One at a time, 15 crystals of space group P3m1 are calculated with r2SCAN+rVV10 in VASP until one has a minimum direct gap of 3.32 eV, within 0.10 eV. These calculations use structures previously relaxed with PBEsol.

The mean atomic mass of each candidate is already known:

```
candidate,mean atomic mass (u)
ZnCdTe2,108.2
InAlSb2,96.3
Ba3SrTaNbSe9,98.9
AlIn2As3,80.2
LuYAl2O6,41.4
AlGa2P3,43.2
GaInP2,61.6
LaYO3,55.2
ZrHfSnPb3O9,76.9
Al3SbAsP,51.4
AlGaB2N4,21.8
YScAlN3,33.8
ScAlGaN3,30.6
HgCdTe2,142.1
ScGaInN3,45.3
```

Earlier results for crystals of space group P3m1 show that those with a higher mean atomic mass mostly have lower values of minimum direct gap. This guides the choice. For ScAlGaN3, the first candidate, the minimum direct gap is 2.48 eV. Too low. Moving to a lower mean atomic mass, the next candidate is AlGaB2N4 (21.8 u), which yields 3.33 eV. That meets the target of 3.32 eV, and the search stops after two runs.